# Worked solution: matching the mean nearest-neighbour distance of CsYTi2O6 (P4/mmm) by choice of pressure

The task is to find the pressure that brings the mean nearest-neighbour distance of CsYTi2O6 (P4/mmm) to 2.1013 Å within 0.0020 Å. I use MACE-MPA-0 in MACE 0.3.16 for each run. Only the following settings can be computed: 0, 2.5, 5, 7.5 and 10 GPa.

At 0 GPa I obtain 2.1187 Å.

2.5 GPa is the next setting I try, because the value is too high and pressure usually brings the atoms closer together. It yields 2.1104 Å.

A straight line through the last two runs reaches the target at about 5.2 GPa. The nearest available setting is 5 GPa, which gives 2.1024 Å.

The result lies within the tolerance, and I end the search.